It is asked at which biaxial strain in the (111) plane the density of ZnS (zinc blende) reaches 4.12 g/cm³, within 0.01 g/cm³. The question is answered by calculations with PBE in VASP. The settings open to calculation are restricted to -2, -1, 0, +1 and +2 %.

A first calculation is made at 0 %, giving 4.01 g/cm³.

The value obtained so far is too low. Since stretching a crystal usually lowers its density, the next run is made at -1 %, which gives 4.07 g/cm³.

From a straight line through the two most recent results, the target is expected at about -1.8 %. At -2 %, the closest setting available, 4.12 g/cm³ is obtained.

Since this falls within the tolerance, the search is complete, three runs having been made.

The complete set of runs discussed above is given in the table that follows, arranged in the order of execution.

| strain (%) | density (g/cm³) |
|---|---|
| 0 | 4.01 |
| -1 | 4.07 |
| -2 | 4.12 |